Fermi velocity of Al2NiRu (P4/mmm) as a function of biaxial strain in the (110) plane

The aim is to find the biaxial strain in the (110) plane at which Al2NiRu (P4/mmm) has a Fermi velocity of 5.21 ×10⁵ m/s, within 0.01 ×10⁵ m/s. Method: PBE in VASP. Before these calculations, each structure was relaxed with PBEsol. Runs are possible only at the following settings: -1, 0, +1 and +2 %.

The first run, at 0 %, gives 5.35 ×10⁵ m/s. Too high. One point gives no direction, so the next run is at +2 %, with 5.21 ×10⁵ m/s. The target is met at +2 %, with 5.21 ×10⁵ m/s.